Which of 13 crystals of space group P4mm that contain nickel has a net spin moment per atom of 0.23 μB, within 0.05 μB? We calculate the net spin moment per atom with PBE in FLEUR, one candidate at a time.

The following table collects the density of states near the Fermi level of the candidates, as obtained in earlier calculations.

| candidate | DOS within 0.2 eV of the Fermi level (states/eV per atom) |
|---|---|
| TiGaCoNi | 0.693 |
| ZnFeNiSn | 0.752 |
| Al3CoNiIr | 0.371 |
| Co2NiAg | 1.035 |
| Mn2Co3Ni3 | 1.387 |
| CrFeNi2 | 1.030 |
| FeCo3Ni3Pd | 1.157 |
| ZnCoNiSn | 0.523 |
| FeCoNi2 | 0.980 |
| Co3Ni3Cu2 | 1.196 |
| Co3Ni3Ru2 | 1.499 |
| TiCoNiAg | 0.397 |
| Fe3Co3Ni4 | 0.807 |

Among crystals of space group P4mm that contain nickel, a higher density of states near the Fermi level has mostly gone with a larger net spin moment per atom in earlier results. This guides which candidate to try next.

The search begins with ZnFeNiSn, for which the net spin moment per atom is 0.61 μB. Since the result is above the target, the next candidate should have a lower density of states near the Fermi level. We choose ZnCoNiSn (0.523 states/eV per atom), which gives 0.18 μB. With this result inside the tolerance, the search stops here, after two runs.